The target is a mean nearest-neighbour distance of 2.280 Å for Ba3ZrHf2O9 (P4/mmm), to within 0.001 Å. Runs with PET-OMat-S in UPET at different values of the biaxial strain in the (001) plane are used to locate it. The available settings for this search are -0.5, 0, +0.5 and +1 %, so the answer has to be taken from these alone.

The first run, at -0.5 %, gives 2.270 Å.

Because stretching a crystal usually moves its atoms apart, a result that is too low tells us which side of the range to try next. We therefore choose 0 % and obtain 2.276 Å.

Based on a linear estimate through the last two runs, the target should lie at about +0.33 %. At +0.5 %, the nearest available setting, the result is 2.280 Å.

The search is therefore complete after three runs.